# Selecting a crystal from crystals of four elements by its minimum direct gap

Using AM05 in SIESTA 5.4.2, I calculate the minimum direct gap of 11 crystals of four elements one at a time until one reaches 2.0 eV within 0.1 eV.

From earlier calculations I already have the formation energy for every candidate:

```
candidate	formation energy (eV/atom)
Al2In3BP6 (Cm)	-0.181
Zr2HfGeO8 (Cm)	-2.936
Li4SiGeS6 (P1)	-1.034
GaIn3AsP3 (Pmm2)	-0.238
In2CdSiO6 (R-3)	-1.694
BaSr2Sn3O9 (P4/mmm)	-2.280
Mg4PNCl2 (I-4m2)	-1.018
Cd4SiGeO8 (P3m1)	-1.520
Rb2PNO6 (Pm)	-1.571
Na2AlGaS4 (I-4)	-1.130
NaBiTeSe (P3m1)	-0.457
```

For crystals of four elements, earlier results link a higher formation energy to a lower value of minimum direct gap in most cases. I pick candidates with this in mind.

The first candidate is Mg4PNCl2, with a minimum direct gap of 1.7 eV. That is too low, so I take a crystal with a lower formation energy next: Na2AlGaS4, whose formation energy is -1.130 eV/atom. It gives 3.2 eV. The result is above the target. Next is Li4SiGeS6, with a higher formation energy of -1.034 eV/atom, which gives 2.6 eV. I did not find a suitable crystal. Based on the results and the guiding rule, the target of 2.0 eV calls for a formation energy between -1.034 eV/atom and -1.018 eV/atom, and the candidates not yet computed all lie outside that range. Over three runs, the closest result was for Mg4PNCl2, with 1.7 eV.